Among 12 crystals of space group Imm2, a crystal with a volume per atom of 11.9 Å³, within 0.6 Å³, is sought. Candidates are calculated one after another with rev-vdW-DF2, using Quantum ESPRESSO 7.5. The following table lists the candidates with their previously known mean atomic mass.

```
candidate,mean atomic mass (u)
SnS,75.4
As4TeSeS4,63.4
Mo2Se3S,76.8
AlB3SbN3,27.9
Ge3C2,48.4
AlB3AsN3,22.0
Ge3Sn,84.1
TaMo3S8,60.4
TaW3Te8,146.1
AlPd3Pb2Cl2,103.9
B4PN3,14.5
WMo3S8,60.7
```

Earlier results for crystals of space group Imm2 show that those with a higher mean atomic mass mostly have a larger volume per atom. This guides the choice of candidates.

1. Beginning with TaMo3S8, the calculation yields a volume per atom of 18.2 Å³.
2. Since the value exceeds the target, the next candidate should have a lower mean atomic mass. The calculation for AlB3AsN3, whose mean atomic mass is 22.0 u, gives 11.9 Å³.

With this result inside the tolerance, the search identifies this crystal as the one sought.